This section looks for one among 8 point defects in crystals that contain silicon with a maximum gap near the Fermi level of 1.552 eV, within 0.100 eV. Candidates are calculated one at a time with PBE in VASP. The following table collects known values. It lists the distance to the site's neighbours of each candidate, as found in earlier calculations.

| candidate | crystal structure | defect | mean distance to neighbours (Å) |
|---|---|---|---|
| Si | I-43m | Ga-doped, cell of 46 atoms | 2.4432 |
| SiGeN2O | Cm | B-doped, cell of 30 atoms | 1.5644 |
| Zn2SiO4 | I-42d | Cu-doped, cell of 28 atoms | 1.9805 |
| MgSiP2 | I-42d | 10% In | 2.5382 |
| SiCO4 | C222_1 | 12.5% N | 1.4186 |
| SiP | – | Se-doped, sheet, cell of 36 atoms | 2.4184 |
| TiSiO4 | C2 | 4.17% N, +0.5% biaxial strain in the (110) plane | 1.7960 |
| TiSi2O6 | C222 | Ga-doped, cell of 36 atoms | 1.8320 |

Among point defects in crystals that contain silicon, the distance to the site's neighbours and the maximum gap near the Fermi level mostly move in opposite directions. So a larger distance to the site's neighbours points to a smaller maximum gap near the Fermi level. This guides the next choice. The first calculation is for Ga-doped TiSi2O6. Its maximum gap near the Fermi level is 3.912 eV. The result is too high. The next candidate is MgSiP2 with 10% In, with a larger distance to the site's neighbours of 2.5382 Å. It gives 1.416 eV. On a straight line through the last two points, the target lies at a distance to the site's neighbours of about 2.4997 Å. Ga-doped Si, with 2.4432 Å, is nearest among those left. Its result is 1.162 eV. For Ga-doped Si, the value moved away from the target, against the rule. The distance to the site's neighbours alone does not decide the result. The search continues. Since the value is below the target, Se-doped SiP follows, its distance to the site's neighbours of 2.4184 Å being smaller. It returns 1.581 eV. That matches the target. No further crystal needs to be checked.